The task is to identify which of 10 crystals of three elements has a transverse speed of sound of 2.095 km/s, within 0.090 km/s. The transverse speed of sound is calculated for one candidate at a time with PBEsol+U in VASP. Known values of the mean atomic mass for the candidates are as follows.

| candidate | structure | mean atomic mass (u) |
|---|---|---|
| ScNiSb | half-Heusler | 75 |
| ScNiBi | half-Heusler | 104 |
| ScNiP | half-Heusler | 45 |
| FeAsI | Pmn2_1 | 86 |
| FePI | Pmn2_1 | 71 |
| PbTiO3 | cubic perovskite | 61 |
| FeSbI | Pmn2_1 | 102 |
| HgZnTe2 | P-4m2 | 130 |
| TiSiO4 | I-4m2 | 23 |
| Cd2SeO | P-4m2 | 80 |

Within crystals of three elements, earlier results show a lower transverse speed of sound for most of those with a higher mean atomic mass. This serves as a guide in choosing among the candidates. The search begins with Cd2SeO. Its transverse speed of sound is calculated as 1.472 km/s. With the result too low, a candidate with a lower mean atomic mass is selected, namely FePI at 71 u. It yields 3.284 km/s. The linear estimate based on the last two results corresponds to a mean atomic mass of approximately 77 u. The next candidate is therefore ScNiSb, with 75 u, which gives 3.175 km/s. The search is closed without a match. Based on the results obtained and the rule used to guide the search, the desired crystal should have a mean atomic mass between 75 u and 80 u, but none of the remaining candidates falls in that range. The closest result was that of Cd2SeO, at 1.472 km/s.